The task: find among 12 crystals of space group Amm2 one whose density is 5.47 g/cm³, within 0.10 g/cm³. I worked through the candidates one at a time with PET-MAD-S 1.6+D3(BJ) in UPET.

Here is the mean atomic mass of each candidate, known in advance:

| candidate | mean atomic mass (u) |
|---|---|
| PbTiO3 | 60.6 |
| Al2B4SbN5 | 24.1 |
| In4SbAs3 | 100.7 |
| Al2B4AsN5 | 20.2 |
| Ga4SbAs3 | 78.2 |
| Al2B4PN5 | 16.5 |
| AlInB2P4 | 35.9 |
| Al2Ga2As3N | 54.0 |
| Al2Ga2As3P | 56.1 |
| TiMoN2F4 | 31.0 |
| GaIn3Sb3P | 101.3 |
| ScNbF8 | 29.0 |

Earlier results for crystals of space group Amm2 show that those with a higher mean atomic mass mostly have a higher density, and I used this to guide my choice.

I started with Al2B4AsN5, which gives 2.57 g/cm³. Falling short of the target, I turned to a crystal with a higher mean atomic mass, Ga4SbAs3 at 78.2 u. It gives 5.43 g/cm³. That value is what I was looking for, so the search ends with this crystal.